Runs with PET-OMat-S+D3(BJ) in UPET are used to pin down the share of In replaced by Al at which the lattice parameter b of In2AsP (R3m) equals 4.1483 Å, to within 0.0200 Å. The set-up allows 0, 25, 50, 75 and 100 % only, so any answer has to come from one of these.

Starting at 100 %, the result is 3.9305 Å. As the opening run used the end-most setting and the result was too low, the search can only go one way from here. 50 % gave 4.0757 Å. By a linear estimate the target sits at about 25 %, so the next run is at the nearest available setting, 25 %. Result: 4.1519 Å. Inside the tolerance, so no further runs are needed. Three runs in all.